To find which of 16 crystals of space group Imm2 that contain nitrogen reaches a mean nearest-neighbour distance of 1.8424 Å (within 0.0200 Å), I calculated candidates one after the other using PET-OMAD-S in UPET 0.3.1. Below is the mean atomic mass of each candidate, which was known beforehand.

```
candidate	mean atomic mass (u)
Lu2Sc2Ga2InN7	57
AlB2PN2	18
Ti5Mo2C3N4	37
Ta3Nb5N8	70
ZrTaNbN3	68
Ti2Mo2CN	52
Ti3MoN2	45
Sc3AlN4	27
Ti2NbCN2	38
Ta2Nb2VN5	67
Si3Ge3N8	30
Hf2VCN2	75
B3PN2	15
W5MoN6	92
W2MoN3	84
Ti2WMoCN	67
```

To choose, I relied on what earlier results show for crystals of space group Imm2 that contain nitrogen: where the mean atomic mass is higher, the mean nearest-neighbour distance is mostly larger too. I started with Lu2Sc2Ga2InN7, which gave 2.1863 Å. With the result too high, B3PN2 came next because of its lower mean atomic mass (15 u). It gave 1.6438 Å. A straight line through the last two results puts the target at a mean atomic mass of about 30 u. Of the candidates left, Si3Ge3N8 comes nearest (30 u), and it gave 1.8555 Å. The target is met by Si3Ge3N8, with 1.8555 Å, and the search needed three runs.